### Pressure as a means of setting the volume per atom of Fe2SeS (P-6m2)

At which pressure does the volume per atom of Fe2SeS (P-6m2) reach 13.090 Å³, within 0.020 Å³? Calculations with r2SCAN+SOC in the unnamed code are used to answer this. Calculations are available at 0, 2, 4 and 6 GPa and at no other settings.

Starting at 4 GPa gives a value of 12.931 Å³. So far the result is too low. It is known that pressure lowers the volume per atom, and this points the search toward 0 GPa. The value there is 13.251 Å³. A linear estimate from the last two results puts the target near 2.0 GPa. The closest setting that can be used is 2 GPa, where the result is 13.085 Å³. This lies within the tolerance of the target, and the search ends after three runs.